# Which of the crystals that contain germanium comes closest to the wanted band gap

Which of 11 crystals that contain germanium has a band gap of 2.2 eV, within 0.1 eV? The band gap is calculated with PBEsol in CP2K 2026.2, one candidate at a time. Prior to the calculations, each structure was relaxed using PBE.

Known values of mean atomic mass for the candidates are listed below.

| candidate | structure | mean atomic mass (u) |
|---|---|---|
| Hf3Ge3N8 | Cc | 62 |
| Ge2Sn3O10 | Cmmm | 44 |
| Ge3Sn | R3m | 84 |
| TiGe3O8 | Pmmm | 33 |
| Li2GeS3 | Cc | 30 |
| Ti2TaNbSi2Ge2 | Pmm2 | 71 |
| Si10GeSn | Cm | 39 |
| V6SiGe | Pm-3 | 51 |
| Si6Ge3Sn2C5 | Imm2 | 43 |
| Si6Ge9Sn | P3m1 | 59 |
| Li2GeSeS2 | Cc | 38 |

Among crystals that contain germanium, a higher mean atomic mass has mostly gone with a smaller band gap in earlier results. The choice of candidates follows this.

For the first candidate, Ti2TaNbSi2Ge2, the calculated band gap is 0.0 eV. This is too low, so a crystal with a lower mean atomic mass is next: Li2GeS3, with 30 u. It gives 2.3 eV. The search is complete. This crystal is the one that was looked for.